Which of 15 crystals that contain aluminium has an effective electron mass of 0.040 mₑ, within 0.010 mₑ? We calculate effective electron mass for one candidate at a time, at the r2SCAN+D3(BJ) level with GPAW. The structures used here come from relaxations with r2SCAN. Earlier calculations give the minimum direct gap of each candidate, as listed below.

| candidate | structure | minimum direct gap (eV) |
|---|---|---|
| Sr2AlBiO6 | Fm-3m | 0.97 |
| Al2Ga4As3P3 | P3m1 | 1.28 |
| ZnAlAsS | R3m | 1.81 |
| AlGa2In3P6 | Cm | 1.41 |
| AlAuSe2 | I-42d | 0.63 |
| AlGa5N6 | R3 | 2.87 |
| Al3As2P | P3m1 | 2.75 |
| Al4As3P | Pmm2 | 1.77 |
| AlGaIn2Sb4 | Cm | 0.38 |
| AlGaIn2P4 | Cm | 1.67 |
| AlGaIn2As4 | Cm | 0.71 |
| Al2SbAs | P3m1 | 0.88 |
| Al6SbAs3P2 | P3m1 | 0.95 |
| AlGaIn2N4 | Cm | 1.13 |
| Zn2Al3InO8 | R-3m | 3.62 |

Earlier results for crystals that contain aluminium indicate that those with a larger minimum direct gap mostly have a larger effective electron mass, which is used to guide the search. The first candidate, AlGaIn2P4, gives an effective electron mass of 0.145 mₑ. Next is AlGaIn2As4, whose minimum direct gap of 0.71 eV is smaller. Its result is 0.052 mₑ. A straight line through the last two results puts the target at a minimum direct gap of about 0.59 eV. Closest among those left is AlAuSe2 (0.63 eV), which gives 0.095 mₑ. The result for AlAuSe2 moved away from the target, against the rule of thumb, so minimum direct gap is not the only factor. The search continues. A smaller minimum direct gap is needed, and AlGaIn2Sb4 (0.38 eV) is calculated next, returning 0.033 mₑ. This identifies the crystal sought, which concludes the search.